We seek the biaxial strain in the (10-10) plane at which MgZnO2 (R3m) has a volume per atom of 12.53 Å³, to within 0.03 Å³, and we use PBE in VASP 6.6.1 to find it. The calculations cover only the settings -2, -1, 0, +1 and +2 %.

The search opens with a run at 0 %. It yields 12.28 Å³. The value so far is too low. Since stretching a crystal usually gives it more volume, the next run moves to +2 %, which gives 12.53 Å³. The result is close enough to the target of 12.53 Å³, so no further run is needed.